Search over biaxial strain in the (001) plane for a specified density of Hf2Ti3NbC6 (C2/m)

The task is to find the biaxial strain in the (001) plane at which the density of Hf2Ti3NbC6 (C2/m) reaches 8.53 g/cm³, to within 0.03 g/cm³. Calculations with r2SCAN in VASP are used to answer it. The settings that can be calculated are -3.6, -2.4, -1.2 and 0 %. Values in between cannot be run.

A first calculation at -1.2 % yields 8.44 g/cm³. The result stands too low, and stretching a crystal usually lowers its density. On that basis -3.6 % is chosen next and gives 8.75 g/cm³.

Drawing a straight line through the two most recent results puts the target near -1.9 %. At -2.4 %, the closest available setting, the result is 8.59 g/cm³. No available setting is acceptable. The results for -2.4 % and -1.2 %, adjacent in the range, lie either side of the target of 8.53 g/cm³ but both outside tolerance. -2.4 % gives the nearer value, 8.59 g/cm³, and linear interpolation suggests about -1.9 %.